Matching a target Young's modulus among crystals of space group I-4

The question is which of 12 crystals of space group I-4 has a Young's modulus of 272.17 GPa, within 3.00 GPa. To answer it, the Young's modulus is calculated with PBE in VASP 6.6.1, one candidate after the other. The table lists the mean nearest-neighbour distance of each candidate, taken from earlier calculations.

| candidate | mean nearest-neighbour distance (Å) |
|---|---|
| MgZnCd2Te4 | 2.7479 |
| SiGe5N8 | 1.8192 |
| Mg4NbAlO8 | 1.8631 |
| ZnGa2Se4 | 2.4616 |
| CsLiTeO4 | 2.0472 |
| Ga2CdTe4 | 2.7011 |
| Li2CdSiTe4 | 2.6475 |
| Li2AlBS4 | 2.1135 |
| Sc2CdS4 | 2.4713 |
| BeCdSn2P4 | 2.3430 |
| Ca2WSeO8 | 1.8626 |
| MgCdGe2As4 | 2.5226 |

Among crystals of space group I-4, a larger mean nearest-neighbour distance mostly goes with a lower Young's modulus, according to earlier results. The search uses this to choose the next candidate. For Sc2CdS4, the first candidate, the calculated Young's modulus is 24.45 GPa. To bring the value up, the search moves to a smaller mean nearest-neighbour distance. With 1.8192 Å, SiGe5N8 is chosen, and it gives 271.86 GPa. This crystal meets the target within the tolerance, which ends the search after two runs.